## Searching among films with (11-20) faces that contain nitrogen for a prescribed electron affinity

Which of 9 films with (11-20) faces that contain nitrogen has an electron affinity of 4.337 eV, within 0.100 eV, is examined here with HSE06 in VASP, the electron affinity being calculated for one candidate at a time. Prior to these calculations, the structures were relaxed with PBE. Earlier calculations provide the band gap for each candidate, as summarized below.

```
candidate,crystal structure,film,band gap (eV)
Sr4HN2F(11-20),–,"8 Å, H at the surface",1.437
MgZrN2(11-20),R-3m,6.4 Å,2.632
AlGaPN(11-20),P3m1,10.6 Å,1.218
ZnGeN2(11-20),R3m,9.7 Å,1.196
Sr4N2ClF(11-20),–,"8 Å, Cl at the surface",1.408
Ga2In2AsPN2(11-20),–,"8 Å, P at the surface",1.186
B2PN(11-20),R3m,8.7 Å,1.154
Ga2In2SbAsN2(11-20),–,"8 Å, Sb at the surface",0.986
NaGeN(11-20),P6_3mc,9.3 Å,1.611
```

Earlier results indicate that, within films with (11-20) faces that contain nitrogen, the electron affinity mostly falls as the band gap rises: those with a larger band gap have a smaller electron affinity. The search was directed on this basis.

The first crystal examined is Sr4N2ClF(11-20), and its electron affinity is 1.524 eV. To raise the result, a crystal with a smaller band gap is selected: Ga2In2SbAsN2(11-20) (0.986 eV). Its calculation yields 4.262 eV. This crystal meets the target within the tolerance and is thus the one being looked for.